At which biaxial strain in its plane does the film height of WSeS (single layer) come to 3.31 Å, within 0.01 Å? Calculations with PBE, performed in CP2K, are used to answer this. Only the following settings can be evaluated: -2.4, -1.2, 0, +1.2 and +2.4 %.

At 0 %, the initial run gives 3.25 Å. The value is too low, and one run alone does not indicate the direction of change. A second run at -2.4 % gives 3.31 Å. This satisfies the tolerance, and the search is concluded.